Finding the biaxial strain in the (11-20) plane that gives WSi2 (P6_222) a chosen maximum zone-centre phonon frequency without LO shift

At which biaxial strain in the (11-20) plane does the maximum zone-centre phonon frequency without LO shift of WSi2 (P6_222) reach 422.2 cm⁻¹, to within 3.0 cm⁻¹? Calculations with PET-MAD-S 1.6 in UPET 0.3.1 answer the question. The available runs cover -2, -1, 0, +1 and +2 % and nothing in between.

The first run, at 0 %, gives 430.8 cm⁻¹. That is too high, and a single run does not show which way to go, so a second run follows at −1 %. It gives 446.4 cm⁻¹. A linear estimate from the last two results points to about +0.6 %. We run the nearest available setting, +1 %, and get 421.4 cm⁻¹. With the target reached within the tolerance, no further runs are needed. In total the search took three runs.